Bulk modulus among crystals of space group P-43m that contain selenium

Which of 11 crystals of space group P-43m that contain selenium has a bulk modulus of 40.0 GPa, within 2.0 GPa? The bulk modulus is calculated with PBEsol in VASP, one candidate at a time.

The formation energy of every candidate has been calculated before. These values appear in the table.

| candidate | formation energy (eV/atom) |
|---|---|
| K4TiSe4 | -1.165 |
| Rb4TiSe4 | -1.164 |
| Mn3BeSe4 | -0.313 |
| Mg3PbSe4 | -0.938 |
| Cd4TeSe3 | -0.503 |
| Zn4Se3S | -0.696 |
| K7NaSe4 | -1.064 |
| Hg4Se3S | -0.190 |
| Cd4Se3S | -0.571 |
| Mg4TeSe3 | -1.102 |
| Be4Te3Se | -0.435 |

For crystals of space group P-43m that contain selenium, formation energy and bulk modulus mostly rise together in earlier results. A higher formation energy thus points to a higher bulk modulus. This rule is limited to crystals of space group P-43m that contain selenium.

The search begins with Zn4Se3S. The result is 68.1 GPa.

Above target. We move to a lower formation energy and calculate K4TiSe4, at -1.165 eV/atom. This gives 17.8 GPa.

A linear estimate from the last two results points to a formation energy of about -0.958 eV/atom. The closest candidate left is Mg3PbSe4, with -0.938 eV/atom. Its result is 43.2 GPa.

Drawing a straight line through the last two points gives a formation energy near -0.967 eV/atom. K7NaSe4, at -1.064 eV/atom, is the nearest remaining choice. It yields 18.0 GPa.

The range from -1.064 eV/atom to -0.938 eV/atom is where the wanted formation energy should lie. That range follows from the results so far and the rule that guided the search. It contains no untried candidate. The closest result was 43.2 GPa, for Mg3PbSe4. The search ends here without a match.